Target: a band gap of 5.299 eV, within 0.100 eV. Candidates: 9 crystals of four elements. Each is calculated in turn with r2SCAN in GPAW. Each candidate's mean atomic mass, known beforehand, is given below.

| candidate | mean atomic mass (u) |
|---|---|
| Ta2WMoP4 (Pmm2) | 96 |
| Mg3Zn3Te5S (P3m1) | 78 |
| ZrSi2GeO8 (P3) | 29 |
| Mg6ZnCdS8 (P-1) | 36 |
| ZnIn2SiO6 (P-6m2) | 42 |
| YMg2SbC (P4/mmm) | 54 |
| Ti3Co3Si2Ge (P-6) | 50 |
| Ga2In2AsP3 (Pm) | 67 |
| Zr2HfTiO8 (Cm) | 45 |

For crystals of four elements, earlier results link a higher mean atomic mass to a smaller band gap in most cases, which helps pick the next candidate.

For YMg2SbC, the first candidate, the band gap comes out as 0.000 eV. Below the target. Mg6ZnCdS8 has a lower mean atomic mass, 36 u, and gives 2.227 eV. That is too low, so the next candidate has a lower mean atomic mass: ZrSi2GeO8, at 29 u. It gives 5.317 eV. This crystal meets the target of 5.299 eV, and the search ends after three runs.